## Among crystals of space group C2, a crystal with the wanted band gap

The task is to find, among 11 crystals of space group C2, a crystal with a band gap of 2.1 eV within 0.1 eV. We calculate one candidate after another with PBEsol, using SIESTA. The calculations use crystal structures that we relax beforehand with PBE. Each candidate comes with a known mean atomic mass, listed in the table below.

```
candidate   mean atomic mass (u)
Si3Ge                      39.22
Mg6BiSbAs2                 62.64
Zr6TiGeO16                 38.49
ZrWS4                      67.22
CsCrP2Se7                  72.70
MgHfSi2O7                  33.72
HfTiSi2Ge2                 71.30
LaYNb2O8                   45.13
Al8Cu2PtRu                 53.26
TaNbAg2O6                  58.56
Mg2SiSnN4                  31.43
```

For crystals of space group C2, earlier results link a higher mean atomic mass to a smaller band gap in most cases, and this guides the choice.

1. Our first calculation treats Si3Ge and gives a band gap of 0.0 eV.
2. The value falls short of the target. We therefore try Mg2SiSnN4, which has a lower mean atomic mass of 31.43 u, and obtain 2.1 eV.

This matches 2.1 eV within the tolerance, so the search ends here after two runs.